# Target band gap for H3C5 (P2_1/c): search over pressure

This search targets a band gap of 2.421 eV, within 0.020 eV, for H3C5 (P2_1/c), varying the pressure. All runs use r2SCAN+D3(BJ) in the unnamed plane-wave code. Calculations are available only at the following settings: 0, 2, 4 and 6 GPa.

Starting at 0 GPa, the calculation returns 2.631 eV. The first run used the extreme setting at one end of the available range, and its value was already too high. Only settings on one side of it could therefore bring the value down, and the next run used 2 GPa, which gave 2.427 eV. The deviation from the target is within the tolerance. The search therefore ends.